The search covers 16 crystals of space group R3, with a formation energy of -3.09 eV/atom, within 0.10 eV/atom, as the aim. One candidate at a time is calculated with MACE-MPA-0 in MACE 0.3.16. The following table gives, for each candidate, the volume per atom obtained in earlier calculations.

\begin{tabular}{lr}
\hline
candidate & volume per atom (Å³) \\
\hline
ScRuBi2O6 & 13.520 \\
AlIn3O6 & 11.900 \\
Nb3AlCuMo3 & 16.072 \\
Ru8SiGe7 & 14.457 \\
MgTiGeSnO6 & 12.109 \\
LaLuYScO6 & 16.009 \\
YTiAl2O6 & 10.430 \\
Zn2CdO3 & 13.810 \\
Pt4SiGe3 & 16.054 \\
Al4GaIn3O12 & 10.280 \\
YAl2InO6 & 11.274 \\
NaTaNbAgO6 & 13.807 \\
LiPb2BiO6 & 14.443 \\
GdAlGa2O6 & 10.664 \\
NaLiIr2O6 & 10.662 \\
Al3Pd3PtGe & 14.786 \\
\hline
\end{tabular}

Among crystals of space group R3, a larger volume per atom has mostly come with a higher formation energy in earlier results, which guides the selection. The first candidate is MgTiGeSnO6, with a formation energy of -2.24 eV/atom. Too high. Moving to a smaller volume per atom, the next candidate is YTiAl2O6 (10.430 Å³), which gives -3.15 eV/atom. This crystal is therefore the one sought, found after two runs.